## Finding the share of N replaced by P that gives WN2 (P-6m2) a chosen longitudinal speed of sound

Calculations with PET-OMat-S in UPET seek the share of N replaced by P at which the longitudinal speed of sound of WN2 (P-6m2) equals 4.938 km/s, within 0.100 km/s. Calculations are available only at 0, 25, 50, 75 and 100 %.

At 25 %, the first result is 6.684 km/s. This exceeds the target. A second run is needed to find the direction. At 75 %, the value is 5.667 km/s. The target is still further on. The next run is made at 100 %. It gives 4.956 km/s. This is close enough to the target. The search took three runs in all.